AlGa3Sb2As2 (Pmm2): adjusting biaxial strain in the (100) plane to reach a chosen mean nearest-neighbour distance

Goal: find the biaxial strain in the (100) plane at which the mean nearest-neighbour distance of AlGa3Sb2As2 (Pmm2) reaches 2.570 Å, within 0.001 Å. We run r2SCAN calculations in VASP 6.6.1. The only settings we can calculate are 0, +1, +2 and +3 %.

First run at 0 %: 2.543 Å. We know that stretching a crystal usually moves its atoms apart. With the value too low, the next setting is +2 %, and it returns 2.562 Å. Drawing a straight line through the last two points puts the target near +2.8 %. At +3 %, the nearest option, we obtain 2.570 Å. The result falls within the tolerance, and the search ends.

The following table collects the runs above in chronological order.

```json
[
  {"strain (%)": 0, "mean nearest-neighbour distance (Å)": 2.543},
  {"strain (%)": 2, "mean nearest-neighbour distance (Å)": 2.562},
  {"strain (%)": 3, "mean nearest-neighbour distance (Å)": 2.570}
]
```